## Searching crystals of 5 elements for a wanted mean nearest-neighbour distance

The task is to find, among 13 crystals of 5 elements, a crystal with a mean nearest-neighbour distance of 2.640 Å within 0.040 Å. We calculate one candidate after another with HSE06, using the unnamed code.

We already know the mean atomic mass of all candidates, as the following table shows.

```
candidate	structure	mean atomic mass (u)
Cu2SeC2SN2	Pm	36.27
Ag3Te2C3SN3	Cm	57.41
AlGaCu2Te2Se2	C2	79.62
Ba2SrCaAg4Bi4	C2/m	139.15
CuAgHgSnSe4	I-4	100.83
ZnCu2SnSe2S2	Fmm2	66.66
Hf6Ta2Si2GeC	C2	131.14
Li2In4Bi2SeS3	C2	88.86
ZnCu2PbSe2S2	Fmm2	77.72
CdCuAgGeTe4	I-4	108.36
In2Cu2TeSeS2	P1	78.43
Zn3In3AsP2Te3	Cm	88.36
BaSrZrPdO6	F-43m	51.86
```

Earlier results for crystals of 5 elements show that those with a higher mean atomic mass mostly have a larger mean nearest-neighbour distance. I use this to guide the choice.

Our first calculation treats Cu2SeC2SN2 and gives a mean nearest-neighbour distance of 1.496 Å.

Since the last value is too low, the next candidate is CdCuAgGeTe4, with a higher mean atomic mass of 108.36 u. We obtain 2.652 Å.

The result falls within the tolerance, so this is the crystal the search is after.